The maximum zone-centre phonon frequency without LO shift of HfO2 (P2_1/c) should come to 757.8 cm⁻¹, within 0.6 cm⁻¹. I search over the shear strain between [100] and [010], with PBEsol in the unnamed plane-wave code. Runs are possible at 0, +1.5, +3 and +4.5 % only.

At 0 % the result is 755.9 cm⁻¹. I started at one end of the available settings and the value was too low. Every remaining setting lies on one side. With +1.5 % the value is 757.5 cm⁻¹. This result is within the tolerance, so no further runs are needed.